HfTiO4 (P-42_1m): which biaxial strain in the (001) plane gives a volume per atom of 11.26 Å³, to within 0.01 Å³? Calculations with PBEsol in VASP should answer this. Calculations are limited to the settings -0.5, 0, +0.5 and +1 %.

Began at +0.5 % and got 11.42 Å³.

The result is too high, and stretching a crystal usually gives it more volume. Moved to −0.5 % accordingly, which gives 11.26 Å³.

The run at −0.5 %, with 11.26 Å³, is close enough to 11.26 Å³. Total: two runs.